Status of the search among crystals of space group I-42d for a wanted band gap

This search covers 9 crystals of space group I-42d. The target is a band gap of 1.038 eV, with a tolerance of 0.090 eV, and I calculate the candidates singly with G0W0@HSE06 in VASP 6.6.1. For the structures I used geometries previously relaxed with HSE06. For every candidate I already have the mean atomic mass, given in this table.

```
candidate  mean atomic mass (u)
ZnSiAs2                    60.8
ZnSnAs2                    83.5
CuInS2                     60.6
MgPbP2                     73.4
GeSe2                      76.9
ZnGeAs2                    72.0
LiGaS2                     35.2
AlCuSe2                    62.1
InAgSe2                    95.2
```

Earlier results for crystals of space group I-42d indicate that the band gap tends to be smaller when the mean atomic mass is higher, so I chose candidates with this in mind.

The first calculation, for AlCuSe2, gives 2.414 eV. Since the result is too high, I moved to GeSe2, whose mean atomic mass is higher at 76.9 u. The result is 3.298 eV. Against the rule of thumb, GeSe2 took the result further from the target. The mean atomic mass is clearly not the only factor, and the search goes on. Since the result is too high, I moved to InAgSe2, whose mean atomic mass is higher at 95.2 u. The result is 0.988 eV. This crystal meets the target of 1.038 eV, and I stopped the search here.